# Tuning the band gap of GeO2 (rutile) by thickness of a film with (100) faces

Calculations with PBE+D3(BJ) in SIESTA 5.4.2 are used to find the thickness of a film with (100) faces at which GeO2 (rutile) attains a band gap of 1.91 eV, to within 0.03 eV. Before these calculations, the structures had been relaxed using PBEsol. Runs can be carried out at 6.6, 8.9, 11.1 and 13.3 Å, and at no other setting.

The opening run is made at 13.3 Å and gives 1.81 eV.

The value from the first run, made at the end of the available range, is too low. The search accordingly moves to the settings that remain on one side, beginning with 11.1 Å, which gives 1.92 eV. With the result inside the tolerance, the search is complete after two runs.